## Search among crystals that contain tantalum for a crystal with a given volume per atom

Among 9 crystals that contain tantalum, we look for one with a volume per atom of 17.1 Å³ within 0.3 Å³, calculating candidates one at a time with r2SCAN in VASP.

The mean atomic mass of each candidate is already known:

| candidate | mean atomic mass (u) |
|---|---|
| TaSi2 (P6/mmm) | 79 |
| TaNb3O8 (C222) | 49 |
| TiTaNb2N4 (P4mm) | 59 |
| TaInS2 (P-6m2) | 90 |
| Ta2V3Si (P6_3/mmc) | 90 |
| ScTaZnPt (P4mm) | 122 |
| ZrTa3Si8 (Amm2) | 72 |
| TaVO4 (R-3m) | 49 |
| TaNb3N4 (Pm-3m) | 64 |

For crystals that contain tantalum, earlier results indicate that the volume per atom is mostly larger where the mean atomic mass is higher. This guides the choice.

1. We start with Ta2V3Si, whose volume per atom comes out as 14.6 Å³.
2. Being too low, the result calls for a higher mean atomic mass. ScTaZnPt, with 122 u, gives 17.1 Å³.

This is the crystal sought, and the search ends.